# Which thickness of a film with (110) faces gives the wanted minimum direct gap for HgSe (zinc blende)

To find the thickness of a film with (110) faces that gives HgSe (zinc blende) a minimum direct gap of 0.57 eV (within 0.03 eV), I ran the unnamed code with PBE at several settings. Keep in mind that the settings are limited to 4.4, 6.6, 8.9 and 11.1 Å.

I started at 4.4 Å. That gave 1.11 eV. My first run was at an end of the range. The value came out too high. That leaves settings on one side only, so I moved to 6.6 Å. It gives 0.66 eV. Still short of the target, though the direction was right. I tried 8.9 Å next. The result was 0.58 eV. This lies within the tolerance of the target. The search took three runs.